# How the share of O replaced by Se controls the gap between filled and empty levels of CaGe2O5 (P-1)

We want the share of O replaced by Se at which CaGe2O5 (P-1) has a gap between filled and empty levels of 3.82 eV, give or take 0.02 eV. To find it we run TASK calculations with VASP 6.6.1. The starting point is a set of structures relaxed with HSE06, a different method from the one behind these results. Keep in mind, though, that runs are possible at 0, 3.33, 5 and 10 % and nowhere in between.

First we try 5 %. That gives 3.77 eV. We're too low, and we need a second point to see the trend, so we run at 3.33 %. The result is 3.81 eV. So we have hit the target of 3.82 eV within the tolerance, and it took two runs in total.